Which of 14 crystals of space group Fd-3m has a formation energy of -1.5750 eV/atom, within 0.1000 eV/atom? The formation energy is calculated for one candidate at a time, with PBE in VASP.

The mean nearest-neighbour distance of every candidate is known from earlier calculations. We list them below.

```
candidate  mean nearest-neighbour distance (Å)
NaTe2O6                                   2.13
LiO2                                      1.98
Si3Sb4                                    2.67
Lu2Ge2O7                                  1.98
In2Ge2O7                                  1.98
HfWC2                                     2.23
NaTa2O6                                   2.13
AgSbO3                                    2.12
NaAg                                      3.05
LiGa                                      2.71
Co3S4                                     2.16
GeO2                                      1.73
Zr2Ag                                     2.87
Sn2SeS                                    2.96
```

We choose candidates using a trend in earlier results for crystals of space group Fd-3m. In these, the formation energy is mostly higher when the mean nearest-neighbour distance is larger.

Si3Sb4 is the first candidate. It gives 0.3697 eV/atom.

Too high. A crystal with a smaller mean nearest-neighbour distance is next. GeO2 has 1.73 Å and gives -1.4941 eV/atom.

The result is close enough to the target of -1.5750 eV/atom. This crystal is the answer, found after two runs.